## Finding a crystal with the wanted elastic constant C13 among crystals of space group R-3m

Using MACE-MPA-0 in MACE, we go through 12 crystals of space group R-3m one by one, looking for an elastic constant C13 of 101 GPa within 6 GPa. The table below lists the volume per atom for each candidate, taken from earlier calculations.

| candidate | volume per atom (Å³) |
|---|---|
| Zr4MoN5 | 11.92 |
| In4CoAu | 22.11 |
| KBiO2 | 18.22 |
| SrMgTe2 | 31.70 |
| Al6P2C3 | 14.40 |
| Cu3AuO2 | 14.27 |
| SrCeH6 | 10.37 |
| NbV4N5 | 8.99 |
| Co2NiRh | 12.12 |
| PdPt3 | 15.60 |
| AuAsO2 | 15.12 |
| Zn2AsBr | 21.10 |

Past results for crystals of space group R-3m point the way: a larger volume per atom has mostly come with a lower elastic constant C13, and the choice follows from that.

We start with NbV4N5, which gives an elastic constant C13 of 219 GPa. The value lies above the target, and KBiO2, whose volume per atom of 18.22 Å³ is larger, is tried next. The result is 38 GPa. The linear estimate from the last two results is a volume per atom of about 15.01 Å³. We take AuAsO2, at 15.12 Å³ the nearest one left, and get 75 GPa. Drawing a straight line through the last two points, the target should sit at a volume per atom near 12.94 Å³. The closest remaining candidate is Co2NiRh at 12.12 Å³, which gives 108 GPa. Being too high, this points towards a larger volume per atom. The candidate Cu3AuO2, with a volume per atom of 14.27 Å³, gives 84 GPa. The search stops here without a match. Going by the results so far and the rule that guided the search, the crystal we are after should have a volume per atom between 12.12 Å³ and 14.27 Å³, but none of the candidates not yet tried falls in that range. The closest result came from Co2NiRh, at 108 GPa. This took five runs in total.